### Finding a crystal with a chosen formation energy among crystals that contain vanadium

The task is to find, among 13 crystals that contain vanadium, one whose formation energy is −1.15 eV/atom to within 0.05 eV/atom. Each candidate is calculated in turn with PBE in CP2K.

Earlier calculations provide the mean nearest-neighbour distance for all candidates, listed here.

| candidate | mean nearest-neighbour distance (Å) |
|---|---|
| V2WGe6 (C222) | 2.62 |
| V5W3Ge (Fmm2) | 2.63 |
| HfV2Co2 (I4/mmm) | 2.43 |
| YZrTaV (Pmm2) | 2.90 |
| ZrVSi2 (P4/mmm) | 2.58 |
| VWN2 (Pmm2) | 2.13 |
| VRu (CsCl type) | 2.61 |
| Ta3VMoC5 (R3m) | 2.19 |
| TiTaV2Si8 (C222) | 2.51 |
| TaVN2 (P-6) | 2.04 |
| Li2TaVS6 (R3) | 2.31 |
| V2Se5 (Cmmm) | 2.41 |
| Ba2VSnO6 (P4/mmm) | 2.19 |

We can use what is known about crystals that contain vanadium. In earlier results, those with a larger mean nearest-neighbour distance mostly had a higher formation energy, and we choose the next candidate accordingly.

The first candidate is V2WGe6, and its formation energy comes out as −0.03 eV/atom. Too high. We therefore choose Ta3VMoC5, with a smaller mean nearest-neighbour distance of 2.19 Å, and obtain −0.51 eV/atom. To bring the result down, we pick a crystal with a smaller mean nearest-neighbour distance, namely TaVN2 at 2.04 Å. The calculation gives −1.14 eV/atom. This crystal meets the target of −1.15 eV/atom within the tolerance, so it is the one we were looking for. The search took three runs.